For NbRu6Mo (P4/mmm), the volume per atom depends on the biaxial strain in the (001) plane. The search seeks a volume per atom of 14.399 Å³, within 0.030 Å³. The calculations use GPAW 26.7.0 with r2SCAN. Calculations are available only at 0, +1, +2 and +3 %.

The first run is made at 0 %. The result is 14.313 Å³.

So far the value was too low. The search moved to +1 % because stretching a crystal usually gives it more volume. This run gave 14.447 Å³.

Between the neighbouring settings 0 % and +1 %, the result crosses the target of 14.399 Å³. Both results remain outside the tolerance. Of the two, +1 % comes closest, with 14.447 Å³. By a straight line, the target would be reached at about +0.6 %.